# Screening crystals that contain germanium for a target Debye temperature

Which of 8 crystals that contain germanium has a Debye temperature of 485.0 K, within 10.0 K? To find out, the Debye temperature is calculated with MACE-MPA-0 in MACE, one candidate at a time.

Previous calculations supply the starting point here, namely the mean nearest-neighbour distance of each candidate:

| candidate | mean nearest-neighbour distance (Å) |
|---|---|
| Mg2ZnGeO4 (P2/m) | 2.147 |
| Si3Ge3N8 (C2) | 1.776 |
| Hf2GeSnO8 (Cmmm) | 1.999 |
| YTaSiGe (Pc) | 2.601 |
| Si9Ge5 (R3m) | 2.389 |
| VRuGe2 (Heusler) | 2.642 |
| GeSnS4 (P222_1) | 2.305 |
| ScRe6Ge6 (P6/mmm) | 2.602 |

The choice is guided by a trend seen in earlier results for crystals that contain germanium: those with a larger mean nearest-neighbour distance mostly have a lower Debye temperature.

1. First in line is Si9Ge5, with a calculated Debye temperature of 436.4 K.
2. The value lies below the target. A smaller mean nearest-neighbour distance is needed, and Mg2ZnGeO4, with 2.147 Å, gives 473.6 K.
3. A straight line through the last two results puts the target at a mean nearest-neighbour distance of about 2.073 Å. Of the crystals left, Hf2GeSnO8 comes closest with 1.999 Å, and it gives 512.7 K.

After three runs, the search ends without a match. Judging by the results gathered so far and the rule that steered the search, the crystal we are looking for should have its mean nearest-neighbour distance somewhere between 1.999 Å and 2.147 Å, yet none of the candidates still untried falls in that window. The nearest result came from Mg2ZnGeO4, at 473.6 K.